## Identifying a crystal of specified Debye temperature among crystals of three elements

Which of 14 crystals of three elements has a Debye temperature of 327.8 K, to within 10.0 K? To answer this, candidates are calculated one after another with MACE-MPA-0 in MACE. For each candidate, the mean nearest-neighbour distance is available from earlier calculations. The values are as follows.

| candidate | mean nearest-neighbour distance (Å) |
|---|---|
| GaInO3 (R-3) | 2.01 |
| Ga3InN4 (Cm) | 1.98 |
| Na5InSe4 (P2_1/m) | 2.79 |
| Fe3Ni8Ru (C2/m) | 2.50 |
| CoCuPt2 (Pmmm) | 2.66 |
| TiMoN (I4_1md) | 2.07 |
| BaSr2Ca15 (C2/m) | 3.95 |
| Hf5Al2C3 (R-3m) | 2.41 |
| In8AuPd (C222) | 2.82 |
| GaInAs2 (P-4m2) | 2.58 |
| Nb6AlIn (Pm-3) | 2.63 |
| Hf2CrN3 (C2/m) | 2.16 |
| TiAlCo4 (F-43m) | 2.47 |
| Fe5CoTe6 (P-3m1) | 2.59 |

The choice of candidates is guided by earlier results for crystals of three elements, in which a larger mean nearest-neighbour distance mostly accompanies a lower Debye temperature.

Starting with Ga3InN4, one obtains a Debye temperature of 520.8 K. This is too high, so a crystal with a larger mean nearest-neighbour distance is taken next. The choice is CoCuPt2, with a mean nearest-neighbour distance of 2.66 Å, and it gives 321.9 K. Accordingly, this is the crystal sought, and the search is concluded.